Which of 11 films with (111) faces has an electron affinity of 3.151 eV, within 0.100 eV? We calculate the electron affinity one candidate at a time with PBE0@PBE in GPAW. The crystal structures had been relaxed with PBEsol before these calculations. Earlier calculations already provide the band gap for every candidate, listed here.

```
candidate,crystal structure,film,band gap (eV)
Si3Cl(111),–,"9 Å, H-capped, Cl at the surface",2.2
Li2Se(111),antifluorite,3.4 Å,4.6
Mg2Ge(111),–,"11 Å, Mg at the surface",1.5
Ca2OsH6(111),Fm-3m,8.3 Å,4.5
Mg4Be2Ge3(111),–,"11 Å, Be at the surface",1.4
C(111),diamond,"10.3 Å, H-capped",4.1
SrF2(111),fluorite,10.0 Å,9.2
Si(111),diamond,"12.5 Å, H-capped",2.2
Si3F(111),–,"9 Å, H-capped, F at the surface",2.1
Si3Br(111),–,"9 Å, H-capped, Br at the surface",2.2
Si3H(111),–,"9 Å, H-capped, H at the surface",2.3
```

In earlier results for films with (111) faces, the band gap and the electron affinity mostly moved in opposite directions, with a larger band gap matching a smaller electron affinity. This informs which candidate comes next.

Starting with Mg4Be2Ge3(111), we obtain 4.045 eV. The result exceeds the target. We move to a larger band gap and take Si3Cl(111) (2.2 eV), which yields 4.202 eV. Si3Cl(111) did not follow the expected trend: its result lies further from the target. Other factors besides the band gap matter, and the search continues. Since the value is above the target, we turn to C(111), with a larger band gap of 4.1 eV. It returns 0.426 eV. A linear estimate from the last two results gives a band gap of about 2.7 eV. The closest remaining candidate is Si3H(111), at 2.3 eV, which yields 3.150 eV. That meets the target of 3.151 eV within the tolerance. The search ends here, after four runs.